**A search of crystals that contain cadmium for a prescribed formation energy**

For 11 crystals that contain cadmium, the formation energy is not yet known. The crystal that reaches −0.65 eV/atom, within 0.09 eV/atom, is located by calculating the candidates successively with PBEsol in Quantum ESPRESSO.

Previous calculations have established the volume per atom of all candidates. The values are collected in the table that follows.

```
candidate     structure  volume per atom (Å³)
Zn3CdSe4O12         P-1                11.840
InCd2N             R-3m                18.167
In2CdS4          spinel                22.771
Mg2CdO3            Immm                10.739
CdIr4              R-3m                14.813
Mg4Cd3O7           Imm2                13.582
MgZn2CdS4          P3m1                21.343
Cd7Se2S5          I-4m2                25.763
CdSiSbAs     I2_12_12_1                26.662
Zn3CdO4            R-3m                10.477
Sc2CdO4          spinel                12.839
```

The choice follows a trend seen in earlier results for crystals that contain cadmium, in which a larger volume per atom mostly goes with a higher formation energy. The first calculation concerns CdSiSbAs, and the result is 0.02 eV/atom. The value lies above the target. The search therefore turns to MgZn2CdS4, whose volume per atom of 21.343 Å³ is smaller, and obtains −0.90 eV/atom. The last two results, joined by a straight line, suggest a volume per atom of about 22.788 Å³. Among the candidates not yet calculated, In2CdS4 (22.771 Å³) is closest. It gives −0.64 eV/atom. This crystal is the one sought, and the search concludes after three runs.